Goal: find the biaxial strain in its plane that brings the minimum direct gap of Ge2PBr (single layer) to 1.641 eV, give or take 0.005 eV. Method: HSE03, code: VASP. Before these calculations, all structures had been relaxed with PBEsol. Only -2, -1, 0, +1 and +2 % are available as settings for a run.

Starting point: 0 %, which gives 1.606 eV. Too low, but one point says nothing about the direction. A second run at +1 % gives 1.584 eV.

From the last two runs, a straight line predicts the target at roughly −1.6 %. The nearest setting on offer is −2 %. It yields 1.657 eV. A straight line through the last two runs reaches the target at about −1.3 %. The nearest setting we can use is −1 %, and it gives 1.632 eV. We stop here with no setting that works. The results for −2 % and −1 % lie on either side of 1.641 eV, and these two settings are next to each other, so there is nothing in between to try. Neither is within the tolerance. The closest is −1 %, giving 1.632 eV, and a straight line between the two results crosses the target at about −1.4 %.